We searched 11 crystals of two elements for one with a mean nearest-neighbour distance of 1.791 Å, within 0.030 Å, computing the mean nearest-neighbour distance of each candidate in turn with r2SCAN+rVV10 in VASP. We already had the mean atomic mass of each candidate, listed here.

```
candidate	structure	mean atomic mass (u)
BSb	P6_3/mmc	66.28
Si7Sn	P3m1	39.41
LiO	P6_3/mmc	11.47
VSi2	Fddd	35.70
SrO	rock salt	51.81
Ti3Te4	R-3m	93.43
Ge5Sn3	P-43m	89.91
WP2	I4/mmm	81.93
IrRu	P-3m1	146.64
Zr3C2	R-3m	59.54
CO	rock salt	14.00
```

In earlier results for crystals of two elements, the mean nearest-neighbour distance was mostly larger where the mean atomic mass was higher. The search uses this as a guide.

1. We started with SrO, which gives 2.576 Å.
2. The value is above the target, and the next candidate therefore has a lower mean atomic mass. For LiO, with 11.47 u, the result is 1.782 Å.

LiO gives 1.782 Å, which meets the target of 1.791 Å after two runs.